Our task is to locate the strain along [1-100] under uniaxial stress that brings the uniaxial stress of AlCu (WC type) to -1.339 GPa, within 0.200 GPa, by means of MACE-MPA-0 calculations in MACE. The admissible settings for a run are -2, -1, +1 and +2 %. No other values can be treated.

At +1 %, the initial run gives 1.189 GPa. We know from physics that more stretching needs more tensile stress. With the present value too high, the appropriate next setting is -1 %, and the calculation there gives -1.269 GPa. This value is close enough to -1.339 GPa, and the search is complete after two runs.